### Target minimum optical phonon frequency among crystals of space group R3

Among 14 crystals of space group R3, one with a minimum optical phonon frequency of 45 cm⁻¹, within 6 cm⁻¹, was sought. Each candidate was calculated in turn with PET-OMat-S in UPET. The candidates, with their bulk modulus from earlier calculations, were as follows.

| candidate | bulk modulus (GPa) |
|---|---|
| HfNi2SnO6 | 160 |
| Li2IrMoO6 | 153 |
| Si6Ge7Sn | 67 |
| AlRu2BiO6 | 189 |
| Ag6WSiO8 | 48 |
| Mg2NbAlS6 | 50 |
| Ti2MnPbO6 | 115 |
| FeRuBi2O6 | 104 |
| Ge7C5 | 122 |
| AlGa5As6 | 60 |
| NiRu3Si4 | 206 |
| Co3RuSi3Ge | 196 |
| Cr2AlGaO6 | 205 |
| V3CrO6 | 193 |

Among crystals of space group R3, earlier results had shown that the minimum optical phonon frequency was mostly higher where the bulk modulus was higher. The candidates were picked with this in mind.

For Ge7C5, the first candidate, the minimum optical phonon frequency came out as 106 cm⁻¹. Being too high, the result pointed to a lower bulk modulus. Ag6WSiO8 (48 GPa) was calculated next and gave 41 cm⁻¹. Its result matched 45 cm⁻¹ within the tolerance, which made it the crystal looked for.